Task: find the share of Te replaced by Se at which the density of Bi2Sb2Te3S3 (Cm) reaches 6.45 g/cm³, within 0.01 g/cm³. Calculations with rev-vdW-DF2 in Quantum ESPRESSO answer this. Calculations can be set up at 0, 16.7, 66.7, 83.3 and 100 % and at no other settings.

Starting at 66.7 % gives 6.30 g/cm³.

The value is below target. To find the direction, the next run is at 16.7 %: 6.45 g/cm³. The result lies within the tolerance, and no further runs are needed.